We searched 14 films with (110) faces for one with an ionisation energy of 5.0 eV, to within 0.1 eV. Candidates were calculated one after the other with PBE in CP2K.

The following table lists the band gap of each candidate, taken from earlier calculations.

| candidate | crystal structure | film | band gap (eV) |
|---|---|---|---|
| SiC(110) | zinc blende | 6.2 Å, H-capped | 2.72 |
| Mg5Zn2O7(110) | – | 10 Å, Zn at the surface | 1.16 |
| MgHf2IN3(110) | P4/mmm | 6.7 Å | 0.33 |
| PtSnSe4(110) | Imma | 10.9 Å | 0.40 |
| In2PN(110) | – | 8 Å, N at the surface | 0.25 |
| InSb(110) | zinc blende | 4.7 Å | 1.04 |
| HfO2(110) | P4_2/mnm | 10.4 Å | 2.91 |
| LiCl(110) | – | 7 Å, Li at the surface | 5.18 |
| Mg2As2O7(110) | C2/m | 15.5 Å | 2.93 |
| CsI(110) | CsCl type | 13.2 Å | 3.36 |
| AlBAs2(110) | C2/m | 3.5 Å | 0.29 |
| NbNO(110) | I4_1md | 5.6 Å | 1.90 |
| NbCrO4(110) | I4_1md | 7.0 Å | 0.89 |
| K2SiF6(110) | Fm-3m | 5.8 Å | 6.73 |

Earlier results for films with (110) faces show that those with a larger band gap mostly have a higher ionisation energy. We use this to guide the choice of candidates.

1. The search begins with Mg2As2O7(110). Its ionisation energy is 7.6 eV.
2. The value lies above the target. A crystal with a smaller band gap is therefore next: In2PN(110), whose band gap is 0.25 eV. It gives 4.8 eV.
3. A straight line through the last two results puts the target at a band gap of about 0.44 eV. Of the candidates left, PtSnSe4(110) comes nearest (0.40 eV), and it gives 5.5 eV.
4. This is too high, so the next candidate should have a smaller band gap. We chose AlBAs2(110), with a band gap of 0.29 eV, which gives 4.9 eV.

The search is complete: this is the crystal being looked for.